The task is to find the biaxial strain in its plane at which Si3C5 (single layer) has a band gap of 1.52 eV, within 0.02 eV. I use HSE06@PBE calculations in GPAW 26.7.0 for it. I relaxed the crystal structures beforehand with PBE, a different method from the one behind these values. Keep in mind that the setup allows -1.6, -0.8, 0, +0.8 and +1.6 % and nothing else.

My first run is at 0 %. It gives 1.63 eV. That is too high, and one run does not tell me which way to go, so I make a second run at +0.8 %. It gives 1.68 eV.

A straight line through the last two results points to about -1.76 %. I run -1.6 %, the closest setting available, and it gives 1.40 eV. A straight line through the last two runs reaches the target at about -0.57 %. The nearest setting available is -0.8 %, and it gives 1.52 eV. That result is close enough to 1.52 eV, and the search ends after four runs.

Here are all of those runs in one table, in the order I made them.

<table>
<tr><th>strain (%)</th><th>band gap (eV)</th></tr>
<tr><td>0</td><td>1.63</td></tr>
<tr><td>0.8</td><td>1.68</td></tr>
<tr><td>-1.6</td><td>1.40</td></tr>
<tr><td>-0.8</td><td>1.52</td></tr>
</table>